### A search over the strain along [001] under uniaxial stress for a given uniaxial stress of ZnF2 (rutile)

Using PBE in Quantum ESPRESSO 7.5, we searched for the strain along [001] under uniaxial stress at which the uniaxial stress of ZnF2 (rutile) equalled -3.733 GPa within 0.300 GPa. The available settings were -3, -1.5, +1.5 and +3 %, and no calculations were made between or beyond them.

A first run was made at -1.5 %. It gave -1.700 GPa.

The result so far was too high. Since more stretching needs more tensile stress, the next run used -3 %, which gave -3.553 GPa.

The result was close enough to -3.733 GPa, within the tolerance, and the search stopped here.